At what strain along [11-20] under uniaxial stress does the density of Li3Bi (P6_3/mmc) reach 4.438 g/cm³, within 0.004 g/cm³? Calculations with PET-OMat-S in UPET answer this question. Runs are possible at 0, +0.8, +1.6 and +2.4 % and at no other setting.

A first calculation at 0 % gives 4.493 g/cm³.

The value so far is too high. It is known that stretching a crystal usually lowers its density. The next setting is therefore +0.8 %, on the side this points to. It gives 4.465 g/cm³.

The last two runs define a straight line. It meets the target at roughly +1.57 %, so the next run is at +1.6 %. The value is 4.436 g/cm³.

This meets the target of 4.438 g/cm³ within the tolerance. The search stops after three runs.